### Matching a wanted effective electron mass within crystals of three elements

This section looks for an effective electron mass of 0.233 mₑ, within 0.009 mₑ, among 9 crystals of three elements. We compute the effective electron mass of each candidate separately, with LDA in ABINIT. All structures were first relaxed with r2SCAN. The calculations here used those structures. The band gap of each candidate is known from earlier calculations. The values are listed below.

```
candidate         structure  band gap (eV)
ScInN2               P4/mmm          0.449
YIn5N6                P-3m1          0.376
CsGeI3     cubic perovskite          0.527
Sr3PbO4               Pm-3m          1.562
Si2GeC                I-42d          0.473
CsGeBr3    cubic perovskite          0.547
Cs4HgP2                R-3m          0.557
ZrSiC2                  R3m          0.944
HfGeO4                P-4m2          1.150
```

Among crystals of three elements, earlier results link a larger band gap to a larger effective electron mass in most cases. This guides the search. The first candidate is Cs4HgP2. Its effective electron mass comes out at 0.286 mₑ. This is too high. So a crystal with a smaller band gap is next: YIn5N6, with a band gap of 0.376 eV. It gives 0.092 mₑ. A linear estimate from the last two results points to a band gap near 0.508 eV. The closest remaining candidate is CsGeI3 (0.527 eV). Its result is 0.096 mₑ. The value falls short of the target. A larger band gap is called for. CsGeBr3 has 0.547 eV and gives 0.112 mₑ. The search ended without a match. The results so far and the search rule place the wanted crystal at a band gap between 0.547 eV and 0.557 eV. No untried candidate falls in that range. The closest result was that of Cs4HgP2, at 0.286 mₑ.